Tuning the shear modulus of Zn4TeSe2S (P-42m) through the share of Zn replaced by Cd

Using UPET with PET-OMAD-S, runs at several settings were made to find the share of Zn replaced by Cd at which the shear modulus of Zn4TeSe2S (P-42m) is 17.01 GPa, within 0.40 GPa. Only the settings 25, 50, 75 and 100 % were available for the runs.

At 25 %, the first calculation gives 23.23 GPa. Run one used an end setting and came out too high. That leaves settings on one side only. Next is 50 %, which gives 19.84 GPa. From a linear estimate based on the last two runs, the target should be reached at about 71 %. Running at the nearest available setting, 75 %, gives 17.16 GPa. This meets the target of 17.01 GPa within the tolerance, which brought the search to an end.